### Finding a target minimum direct gap among crystals that contain fluorine

13 crystals that contain fluorine. Looking for a minimum direct gap of 4.018 eV (within 0.300 eV). One calculation per candidate, HSE06 in VASP. Before these runs, all structures were relaxed with PBE.

Each candidate's mean atomic mass is already available. Here it is.

| candidate | structure | mean atomic mass (u) |
|---|---|---|
| HfZnF6 | Fm-3m | 44.73 |
| RbKCd2F6 | Fm-3m | 46.34 |
| SrBIF4 | F-43m | 43.05 |
| NaBiBr2F2 | P4mm | 71.63 |
| YAgF4 | R-3m | 45.46 |
| La2BiClF2 | P4mm | 93.37 |
| K2SiF6 | Fm-3m | 24.47 |
| CdF2 | P4_2/mnm | 50.14 |
| KCaCO3F | P-6m2 | 22.60 |
| KScCd2F8 | Cm | 38.40 |
| K2Au2I3F3 | Fmm2 | 90.98 |
| BaF2 | Pnma | 58.44 |
| CaF2 | Pnma | 26.02 |

We pick using a trend seen before in crystals that contain fluorine. Those with a higher mean atomic mass mostly have a smaller minimum direct gap. The trend is not assumed beyond crystals that contain fluorine.

First calculation, CaF2: 9.599 eV. Over target, so higher mean atomic mass next. Candidate NaBiBr2F2, mean atomic mass 71.63 u. Result: 2.424 eV. Linear estimate: mean atomic mass near 61.50 u. Nearest remaining candidate is BaF2, at 58.44 u. Got 8.888 eV. Result: none. Wanted a crystal with a mean atomic mass between 58.44 u and 71.63 u. This follows from the results so far and the rule that guided the search. No remaining candidate has a value there. NaBiBr2F2 was nearest, at 2.424 eV.